Finding the strain along [010] under uniaxial stress that gives Zr2CN (C2/m) a chosen volume per atom

Task: find the strain along [010] under uniaxial stress that brings the volume per atom of Zr2CN (C2/m) to 12.036 Å³. The result may deviate by 0.008 Å³. We compute with LDA in VASP 6.6.1. The search is limited to the settings -2.4, -1.6, -0.8 and 0 %.

The first run is at 0 %. It gives 12.085 Å³.
The value so far is too high. We know that stretching a crystal usually gives it more volume. The next setting is therefore -1.6 %. It gives 11.980 Å³.
Draw a straight line through the last two points. It meets the target near -0.75 %. At -0.8 %, the closest setting, we get 12.033 Å³.
The result is close enough to 12.036 Å³. No further run is needed.